**Finding a match for a given density of states near the Fermi level in crystals that contain titanium**

Which of these 8 crystals that contain titanium has a density of states near the Fermi level of 0.43 states/eV per atom, within 0.03 states/eV per atom? We calculate the density of states near the Fermi level one candidate at a time, using PBEsol in VASP 6.6.1. Earlier calculations give the mean nearest-neighbour distance of each candidate:

| candidate | mean nearest-neighbour distance (Å) |
|---|---|
| TiIrRu2Si4 (Pm) | 2.458 |
| Ti3MoSi2Ge2 (Pmm2) | 2.625 |
| Ti2Al2Cu (R3m) | 2.687 |
| YTiSn (P4/nmm) | 2.941 |
| Ti3Mo2 (R-3m) | 2.627 |
| Ti2VSi2 (P4/mbm) | 2.445 |
| BaLu2Ti (P-6m2) | 3.138 |
| LiTiRh2 (Heusler) | 2.572 |

Earlier results for crystals that contain titanium show that a larger mean nearest-neighbour distance mostly goes with a higher density of states near the Fermi level. This guides the choice.

Start: LiTiRh2, with a density of states near the Fermi level of 0.55 states/eV per atom. Too high, so we look for a smaller mean nearest-neighbour distance. TiIrRu2Si4 has 2.458 Å. It gives 0.42 states/eV per atom. This is the crystal that was looked for. The search ends after two runs.